Matching of a target band gap within a set of crystals that contain yttrium

The task is to identify which of 12 crystals that contain yttrium has a band gap of 0.91 eV within 0.10 eV. Candidates are calculated one after another with PBEsol, using VASP 6.6.1.

For each candidate, the mean nearest-neighbour distance has been obtained in earlier calculations. These values are collected in the table below.

```
candidate	structure	mean nearest-neighbour distance (Å)
YGaN2	Pmc2_1	2.018
Ca2YInSe5	Cmc2_1	2.747
Y2PdO4	I4/mmm	2.123
Y3AlF12	Im-3m	1.997
YAlO3	Cm	1.889
La3YN	Pm-3m	2.781
YZnAu	I4mm	2.884
K2Y2SO3	Pm	2.455
NaYSO	P3m1	2.265
YAgTe2	P-42_1m	2.887
YSc4Al4GaN10	C2	2.093
YSc8AlN10	Cmmm	2.200
```

Earlier results for crystals that contain yttrium show that those with a larger mean nearest-neighbour distance mostly have a smaller band gap. This was used to guide the choice of candidates.

1. The first candidate is YSc8AlN10, for which a band gap of 0.00 eV is obtained.
2. As the value falls short of the target, a candidate with a smaller mean nearest-neighbour distance is chosen, namely Y3AlF12 (1.997 Å), which yields 6.74 eV.
3. From a linear estimate, a mean nearest-neighbour distance of about 2.173 Å is expected to give the target. The calculation is therefore performed for Y2PdO4 (2.123 Å), the closest remaining candidate, giving 0.00 eV.
4. A linear estimate from the two most recent results points to a mean nearest-neighbour distance of about 2.106 Å. The nearest remaining candidate is YSc4Al4GaN10, with 2.093 Å, for which 0.95 eV is obtained.

This crystal is thus the one sought, and no further candidates were calculated. In total, four runs were made.